### Finding the biaxial strain in the (001) plane that gives In6TeSe4S (Cm) a chosen band gap

The question is at which biaxial strain in the (001) plane the band gap of In6TeSe4S (Cm) reaches 1.00 eV. A tolerance of 0.02 eV is allowed. Calculations with PBE+D3(BJ) in VASP 6.6.1 answer it. We can run the calculation at -3.6, -2.4, -1.2 and 0 %, and at no other setting.

At 0 %, the first run yields 0.64 eV. An extreme setting was tried first. The value there is too low. Only one direction is left open. Setting -1.2 % is run next. It yields 0.84 eV. A straight line through the last two runs reaches the target at about -2.2 %. The nearest available setting is -2.4 %. It gives 0.97 eV. The step helped, but not enough. We continue to -3.6 %. This gives 1.01 eV. This matches the target of 1.00 eV within the tolerance. The search ends after four runs. Between the runs, the value would be exactly 1.00 eV near -3.30 %.